The pressure at which LiAl (Fd-3m) attains a chosen Fermi velocity

For LiAl (Fd-3m), we searched for the pressure that brings the Fermi velocity to 5.241 ×10⁵ m/s, allowing a deviation of 0.020 ×10⁵ m/s, using revPBE as implemented in Elk 10.4.9. Structural relaxation was carried out separately, with PBEsol, ahead of these calculations. Runs are available at 0, 5, 10 and 15 GPa and at no other settings.

The first run, at 5 GPa, gives 5.326 ×10⁵ m/s. Since the result is too high and one run alone does not show the direction, a second run followed at 10 GPa. It yields 5.239 ×10⁵ m/s. This is within the tolerance of the target value, so the search ends here after two runs. If we interpolate between the calculated points, a value of exactly 5.241 ×10⁵ m/s corresponds to about 9.89 GPa.